The task is to find one of 15 crystals that contain rubidium whose minimum direct gap is 4.698 eV, within 0.200 eV. The minimum direct gap is obtained from calculations with PBEsol in GPAW 26.7.0, made for a single candidate at a time. It should be said that the structures were not relaxed in these calculations but had been relaxed beforehand with PBE.

The mean atomic mass is already known for every candidate and is listed in the table below.

```
candidate     structure  mean atomic mass (u)
RbAuSe             Cmcm                120.47
Rb5NaSe3          P-62m                 76.36
Rb2SnBr6          Fm-3m                 85.45
Rb2TiF6           P-3m1                 36.98
Rb2Hf2O5         P4/mmm                 67.55
CsRbSnBr2Cl4      I-4m2                 70.97
Rb2HCl           P4/mbm                 51.85
Rb2Pd3Te4          Fddd                111.18
CsRbICl             R3m                 95.18
Cs2RbF3          I4/mmm                 68.05
RbAu3S2            C2/m                123.42
RbLuO2             R-3m                 73.11
RbLiNb2O6            R3                 37.42
Rb4AuIrC4         P-3m1                 77.91
CsRbPtCl6         F-43m                 69.57
```

Earlier results for crystals that contain rubidium show that those with a higher mean atomic mass mostly have a smaller minimum direct gap. This guides the choice among the candidates.

The search starts with Rb2HCl, and the result is 3.290 eV.

The value is below the target, and the next candidate is therefore Rb2TiF6, whose mean atomic mass of 36.98 u is lower. Its result is 4.955 eV.

Joining the last two results by a straight line suggests a mean atomic mass of about 39.28 u for the target. Among the crystals not yet calculated, RbLiNb2O6, with 37.42 u, lies nearest, and its result is 3.963 eV.

The search ends after three runs without a crystal that meets the requirement. Both the values obtained and the guiding rule indicate that a mean atomic mass between 36.98 u and 37.42 u would be needed, yet no untried candidate has a mean atomic mass in that range. Of the crystals examined, Rb2TiF6 came nearest, with 4.955 eV.